## Search among gallium-doped crystals for a given substitution energy

Search among 9 gallium-doped crystals for a substitution energy of 4.789 eV, within 0.070 eV. Each candidate is calculated separately with PBEsol, using the unnamed plane-wave code.

Previous calculations provide the change in volume per atom of all candidates. They are collected in the following table.

| candidate | crystal structure | defect | change in volume (%) |
|---|---|---|---|
| SiSnSe2S2 | C2 | Ga-doped, +3% biaxial strain in the (001) plane, cell of 30 atoms | -0.34 |
| Al5Ni3 | C2/m | Ga-doped, cell of 32 atoms | -0.03 |
| LaHg | P4/mmm | Ga-doped, +3% biaxial strain in the (001) plane, cell of 32 atoms | -0.45 |
| WMoSi2C4 | P3m1 | Ga-doped, cell of 32 atoms | 1.02 |
| Zn5Se2S3 | I-4m2 | Ga-doped, cell of 50 atoms | 0.99 |
| Rh2Sn | Pnma | Ga-doped, cell of 24 atoms | -1.52 |
| TiV3Al2C2 | P3m1 | Ga-doped, cell of 32 atoms | -0.12 |
| CuSn2Sb3 | Cc | Ga-doped, cell of 36 atoms | -1.37 |
| ZrSiO4 | I4_1/a | Ga-doped, cell of 60 atoms | 1.04 |

In earlier results for gallium-doped crystals, the change in volume per atom and the substitution energy mostly rise together: a larger change in volume per atom, a higher substitution energy. This trend guides the search among the candidates.

Ga-doped Rh2Sn is calculated first and gives -0.151 eV.

The last result is too low, so the next candidate has a larger change in volume per atom: Ga-doped WMoSi2C4, with 1.02 %. It gives 1.706 eV.

Too low. Next is a crystal with a larger change in volume per atom, namely Ga-doped ZrSiO4 (1.04 %), which gives 4.822 eV.

This crystal meets the target 4.789 eV within the tolerance, so it is the one sought. The search ends after three runs.